### Volume per atom of MgZn2O3 (Imm2) as a function of pressure

The workflow varies the pressure for MgZn2O3 (Imm2). It stops when the calculated volume per atom is within 0.050 Å³ of 11.630 Å³. All runs use vdW-DF-cx in SIESTA. Runs are possible only at the following settings: 0, 5, 10 and 15 GPa.

The first run is at 0 GPa. It gives 12.080 Å³.
The current value is too high. It is known that pressure lowers the volume per atom. The search therefore moves to 5 GPa, which gives 11.664 Å³.
The result matches the target of 11.630 Å³ within the tolerance. No further runs are needed.